We want to find the share of As replaced by P at which the lattice parameter c of ZnAlAsS (R3m) reaches 6.6896 Å, within 0.0060 Å. To answer this, we run PBEsol calculations in VASP. The settings open to us are limited to 0, 33.3, 66.7 and 100 %, so only these can be considered.

We begin at 0 %, which gives 6.7300 Å. Too high at the first, end-of-range setting. That leaves settings on one side only. The next, 33.3 %, gives 6.6889 Å. This is within the tolerance, so the search ends here. To hit 6.6896 Å exactly, interpolation between the runs suggests a setting of about 32.7 %.